Calculations with PBEsol in VASP, done one candidate at a time, were used to find which of 14 crystals of space group Cmc2_1 has a minimum direct gap of 2.78 eV, within 0.10 eV. For reference, here is the volume per atom of every candidate, taken from earlier calculations:

```
candidate   volume per atom (Å³)
La2ZrTiO7                  13.53
Rb2Se3                     32.21
MgZnCdO3                   13.09
Mg3Zr2O7                   11.31
Na2GeO3                    13.91
MgZnCd2O4                  13.91
BaSrSnO4                   15.56
Ba2InSbSe5                 29.16
Si2As2O                    19.75
TaZn2N3                    12.49
Zn2CdS3                    20.92
LuTaO4                     13.01
Cs2Se3                     35.98
Sr2Nb2O7                   13.73
```

In crystals of space group Cmc2_1, the volume per atom and minimum direct gap have mostly moved in opposite directions in earlier results: a larger volume per atom, a smaller minimum direct gap. That is used to pick the next candidate.

1. The calculated minimum direct gap of Na2GeO3, the first candidate, is 3.32 eV.
2. Since the value is too high, a larger volume per atom is needed. BaSrSnO4, with 15.56 Å³, gives 2.88 eV.

This crystal meets the target within the tolerance. Total: two runs.